Screening gold-doped crystals for a target change in volume per atom

Among 11 gold-doped crystals, which one has a change in volume per atom of 0.4 %, to within 0.1 %? Candidates are calculated one after the other with PBE in VASP. Values of the distance to the site's neighbours from earlier calculations are available for each candidate and are shown in the table below.

| candidate | crystal structure | defect | mean distance to neighbours (Å) |
|---|---|---|---|
| Cu | fcc | Au-doped, cell of 27 atoms | 2.632 |
| Pd | fcc | Au-doped, cell of 27 atoms | 2.803 |
| MgZnCd2Te4 | I-4 | Au-doped, cell of 32 atoms | 2.779 |
| Co | fcc | Au-doped, cell of 27 atoms | 2.580 |
| NiO | R-3m | Au-doped, −3% biaxial strain in the (0001) plane, cell of 28 atoms | 2.323 |
| MgZn2O3 | P3m1 | Au-doped, +0.75% biaxial strain in the (0001) plane, cell of 24 atoms | 2.254 |
| MgVAs2 | P6_3/mmc | Au-doped, cell of 32 atoms | 2.642 |
| Mg14ZnGa | Amm2 | Au-doped, cell of 32 atoms | 3.054 |
| Pt | fcc | Au-doped, cell of 27 atoms | 2.820 |
| Co2PdPtSi2 | P-4m2 | Au-doped, cell of 24 atoms | 2.671 |
| LiMgHgPd | F-43m | Au-doped, cell of 32 atoms | 2.790 |

Earlier results for gold-doped crystals show that those with a larger distance to the site's neighbours mostly have a smaller change in volume per atom. This relation is used to guide the choice of candidates.

The search begins with Au-doped MgVAs2. Its change in volume per atom is calculated to be 2.3 %.

This is too high, so a crystal with a larger distance to the site's neighbours is chosen next: Au-doped Pt, with a distance to the site's neighbours of 2.820 Å. It gives 0.5 %.

This is the crystal that was sought, and the search concludes here.